The search looks among 12 crystals of space group Immm for one with a transverse speed of sound of 3.649 km/s, within 0.100 km/s. Each candidate is calculated in turn with r2SCAN in the unnamed plane-wave code. The table below gives the known mean atomic mass of every candidate.

```
candidate    mean atomic mass (u)
Li2NiO2                      20.9
Ir3RuO8                      67.1
La5As4P                     102.5
Sn3Se2S                      91.0
Sc4AlN5                      27.7
IrRu3O8                      52.0
YSc4N5                       33.9
Y2AlN3                       41.1
VNi2                         56.1
VPt2                        147.0
Sc2Se3                       65.4
Al2InFe3Co6                  57.5
```

In crystals of space group Immm, the mean atomic mass and the transverse speed of sound mostly move in opposite directions, as earlier results show. Those with a higher mean atomic mass thus tend to have a lower transverse speed of sound. This guided the search.

The first candidate is Sc4AlN5. Its transverse speed of sound is 6.227 km/s.

The value is too high. The search moves to a higher mean atomic mass. La5As4P, with 102.5 u, gives 2.771 km/s.

A straight line through the last two results puts the target at a mean atomic mass of about 83.5 u. Of the remaining candidates, Sn3Se2S comes nearest, with 91.0 u. It gives 2.292 km/s.

The result for Sn3Se2S moved away from the target. This goes against the rule of thumb. The mean atomic mass is not all that counts. The search continues. Since the value is too low, the search moves to a lower mean atomic mass. IrRu3O8, with 52.0 u, gives 3.614 km/s.

This crystal is therefore the one sought.